The target is an in-plane stress of −1.26 GPa for InAg2Sn (Cmmm), within 0.20 GPa. The corresponding biaxial strain in the (010) plane is located by a sequence of PBE calculations in SIESTA. Runs can be performed at -2, -1, +1 and +2 % and at no other settings.

The search begins at +2 %, where the value is 1.53 GPa. The current value is too high. It is known that more stretching needs more tensile stress. The search therefore moves to +1 %, which yields 0.88 GPa.

Linear estimation from the last two results places the target near −2.3 %. The closest setting available is −2 %, where the value is −2.39 GPa. A straight line through the last two runs reaches the target at about −1.0 %. The nearest available setting, −1 %, gives −1.18 GPa. With this result inside the tolerance, the search ends.